**Search for the biaxial strain in the (100) plane at which B2AsN (P-4m2) reaches a set density**

At which biaxial strain in the (100) plane does the density of B2AsN (P-4m2) come to 4.65 g/cm³, within 0.01 g/cm³? I settle this with revTPSS calculations in VASP 6.6.1. My calculations are restricted to the settings -1, 0, +1 and +2 %, so I cannot evaluate any value in between.

At 0 %, the first calculation yields 4.81 g/cm³. So far the value is too high. It is known that stretching a crystal usually lowers its density. I therefore choose +1 % as the next setting and obtain 4.73 g/cm³.

The linear estimate from the last two runs is about +2.0 %. The closest setting is +2 %. It gives 4.65 g/cm³. This is within the tolerance, so I stop here.